Finding the share of Te replaced by Se that gives SnTe (rock salt) a target lattice parameter a

Here we search for the share of Te replaced by Se that brings the lattice parameter a of SnTe (rock salt) to 6.1467 Å within 0.0200 Å, using PBE in the unnamed code. We can only run the calculation at the following settings: 0, 25, 50, 75 and 100 %.

At 50 %, the starting point, the result is 6.2417 Å. Since the result is too high and one run gives no direction, we add a run at 100 %. It gives 6.0525 Å. A straight line through the last two runs reaches the target at about 75 %. The nearest setting available is 75 %, and it gives 6.1502 Å. With this, we are within the tolerance of the target, and no further runs are needed.